A worked search: electron affinity across films with (010) faces

Among 8 films with (010) faces, we look for an electron affinity of 3.3 eV. Anything within 0.1 eV will do. The electron affinity comes from rVV10 calculations in VASP 6.6.1, done for one candidate after another. The structures used here were not relaxed with the same method. They had been relaxed with PBE first. We already know the band gap of every candidate from earlier calculations. Here they are.

```
candidate        crystal structure             film  band gap (eV)
Si2GeN4(010)                P2_1/m            7.5 Å            0.9
Sc2GeTe3Se(010)               Imm2            8.8 Å            0.5
PbF2(010)                     Pnma            7.8 Å            4.2
YScInN3(010)                  Imm2            9.5 Å            1.3
SiGe(010)                     Pmm2  5.9 Å, H-capped            1.6
BaS2(010)                     C2/c            9.6 Å            1.7
BiSb(010)                   P2_1/m            6.7 Å            0.2
Y2Sc3AlN6(010)                C2/m           14.6 Å            0.5
```

Here a rule from films with (010) faces helps. As the band gap goes up, the electron affinity mostly goes down in these crystals. We choose accordingly. First up: PbF2(010). We get an electron affinity of 2.6 eV. With the result below the target, the search moved to BaS2(010), whose band gap is smaller at 1.7 eV, and obtained 2.8 eV. Since the value is too low, a crystal with a smaller band gap is chosen next. This is Si2GeN4(010), with 0.9 eV, and it gives 5.1 eV. Draw a straight line through the last two results. It puts the target at a band gap of about 1.5 eV. Of the candidates left, SiGe(010) comes nearest, at 1.6 eV. It gives 3.3 eV. This crystal meets the target, 3.3 eV, and we stop after four runs.